This search looks among 16 crystals that contain indium for one with a minimum direct gap of 0.877 eV, within 0.070 eV. Candidates are calculated one by one with LDA in FLEUR MaX-R8.1. Relaxation of the structures was done earlier, with PBEsol.

The mean atomic mass is known for all candidates. It is listed below.

```
candidate    structure  mean atomic mass (u)
YSc2InN4         I-4m2                 43.71
AlInAs2          P-4m2                 72.91
AlIn2AsP2         P3m1                 65.58
Al2InSb3          Imm2                 89.01
InP           wurtzite                 72.90
ScInO3        P6_3/mmc                 41.55
LaInO3            R-3c                 60.35
Al2InAs3          P3m1                 65.59
Y2AlInN4          P2/m                 46.96
Al3InSb2As2       Amm2                 73.64
Al2GaInN4           Pm                 36.82
InOF              R-3m                 49.94
Sc3InN4           R-3m                 38.21
In2O3             R-3c                 55.53
InCuW2O8            P2                 56.17
YIn3N4            R-3m                 61.17
```

Among crystals that contain indium, a higher mean atomic mass mostly goes with a smaller minimum direct gap. This follows from earlier results and guides the search. LaInO3 is the first candidate. It gives 2.926 eV. This is too high, so the next candidate has a higher mean atomic mass: Al2InSb3, with 89.01 u. It gives 0.655 eV. This is under the target. Next is Al3InSb2As2, with a lower mean atomic mass of 73.64 u. The result is 0.234 eV. The result for Al3InSb2As2 went the wrong way. The mean atomic mass is clearly not the only factor. The search goes on. Since the value is too low, we move to a lower mean atomic mass. The candidate is YIn3N4 (61.17 u), which gives 0.851 eV. This matches the target of 0.877 eV. The search stops with this crystal.